## Crystals that contain phosphorus screened by formation energy

Task: among 12 crystals that contain phosphorus, find one with a formation energy of −0.779 eV/atom, within 0.020 eV/atom. The formation energy is calculated one candidate at a time with PBE+D3 in GPAW 26.7.0. Below, the mean nearest-neighbour distance of each candidate, taken from earlier calculations.

| candidate | mean nearest-neighbour distance (Å) |
|---|---|
| GaP (R-3m) | 2.311 |
| In3SbP2 (P3m1) | 2.600 |
| Al3SbP2 (P3m1) | 2.419 |
| Ga3SbP2 (P3m1) | 2.428 |
| Cd2PI (R3m) | 2.606 |
| In2SbP (P-4m2) | 2.655 |
| Al2AsP (P3m1) | 2.407 |
| Al4SbAs2P (Pm) | 2.454 |
| SiP2O7 (P6_3/m) | 1.565 |
| AlBPN (R3m) | 1.770 |
| GaP (zinc blende) | 2.387 |
| MgZnPI (P3m1) | 2.454 |

In earlier results on crystals that contain phosphorus, mean nearest-neighbour distances and formation energies mostly rise together: a larger mean nearest-neighbour distance, a higher formation energy. That guides the choice.

The first candidate is Ga3SbP2. Its formation energy comes out as −0.277 eV/atom. Too high. A crystal with a smaller mean nearest-neighbour distance comes next: GaP (zinc blende), at 2.387 Å. It gives −0.434 eV/atom. To bring the value down, the next candidate has a smaller mean nearest-neighbour distance: GaP (R-3m) (2.311 Å). It returns −0.318 eV/atom. Mean nearest-neighbour distance pointed one way, but the result for GaP (R-3m) went the other. The rule of thumb has limits. To bring the value down, the next candidate has a smaller mean nearest-neighbour distance: AlBPN (1.770 Å). It returns −0.788 eV/atom. With this result, the crystal sought is identified.